The aim here is to find the biaxial strain in the (100) plane at which Zr2Ni (I4/mcm) attains a volume per atom of 18.68 Å³, to within 0.03 Å³. The answer comes from calculations with r2SCAN, run in VASP 6.6.1. Within this study, a crystal can be computed at -1.5, 0, +1.5 and +3 % only.

A first calculation at 0 % yields 18.29 Å³.

It is well established that stretching a crystal usually gives it more volume. As the current result was too low, the setting +3 % was the sensible next choice, and it returned 18.66 Å³. The result falls within the tolerance, which concludes the search.